The aim of this search is to identify, among 13 crystals of four elements, one whose density of states near the Fermi level equals 0.21 states/eV per atom to within 0.01 states/eV per atom. Each candidate was calculated individually with VASP at the r2SCAN+D3(BJ) level. The atomic positions and cell parameters used were those obtained from a previous PBE+D3(BJ) relaxation.

Known values of mean atomic mass for the candidates are collected in the table below.

```
candidate          mean atomic mass (u)
GaB3SbN3 (Pmm2)                   33.24
In2CdSnO6 (P-6m2)                 55.68
Al2B2AsN3 (P3m1)                  24.07
In2Sb2Te5Se (Cm)                 119.01
SnSb2P2I2 (R3m)                   96.85
InB3SbN3 (Pmm2)                   38.88
ZnCuSn2O4 (P4mm)                  53.79
MgCuPCl (R3m)                     38.57
GaAuSeS (P-6m2)                   94.43
Al2B2SbN3 (P3m1)                  29.92
Al2GaPN4 (Pmm2)                   26.34
InHgSeS (P-6m2)                  106.61
Ga2CdPbO6 (P-3m1)                 55.50
```

Earlier results for crystals of four elements show that those with a higher mean atomic mass mostly have a higher density of states near the Fermi level, and this trend was used to guide the choice of candidates.

The first candidate is Ga2CdPbO6, for which the density of states near the Fermi level comes out at 0.30 states/eV per atom.

The value lies above the target. The next candidate, GaB3SbN3, has a lower mean atomic mass of 33.24 u and yields 0.10 states/eV per atom.

From the last two results, a linear estimate gives a mean atomic mass of approximately 45.48 u. Among the candidates not yet calculated, InB3SbN3 (38.88 u) is nearest, and its value is 0.16 states/eV per atom.

This is too low, so a crystal with a higher mean atomic mass was chosen next: ZnCuSn2O4, with a mean atomic mass of 53.79 u. It gives 0.21 states/eV per atom.

This crystal is therefore the one sought, and the search ends here.